### A search of crystals that contain zinc for a prescribed minimum optical phonon frequency

This section searches 9 crystals that contain zinc for a minimum optical phonon frequency of 53.2 cm⁻¹ within 2.0 cm⁻¹, calculating one candidate at a time with r2SCAN in GPAW.

The candidates are listed below with their mean atomic mass, which is known beforehand.

| candidate | structure | mean atomic mass (u) |
|---|---|---|
| MgZn2HgSe4 | Pmm2 | 83.9 |
| Zn3Se2S | I-4m2 | 64.4 |
| ZnCuAgSnS4 | I-4 | 60.5 |
| ZnAg2SiS4 | I-4 | 54.7 |
| ZnCd2Te3 | I-4m2 | 112.2 |
| ZnHgS2 | P3m1 | 82.5 |
| ZnHgSe2 | P3m1 | 106.0 |
| ZnCdHgTe3 | P3m1 | 126.9 |
| ZnCuP | half-Heusler | 53.3 |

The selection relies on a trend found earlier for crystals that contain zinc: a higher mean atomic mass mostly accompanies a lower minimum optical phonon frequency.

For ZnCdHgTe3, the first candidate, the calculation gives 22.3 cm⁻¹.

Since the value is too low, the search moves to a lower mean atomic mass and takes MgZn2HgSe4 (83.9 u), which yields 28.2 cm⁻¹.

This is too low, so a crystal with a lower mean atomic mass is taken next: ZnCuAgSnS4, with a mean atomic mass of 60.5 u. It gives 53.9 cm⁻¹.

The crystal sought has thereby been found, after three runs in total.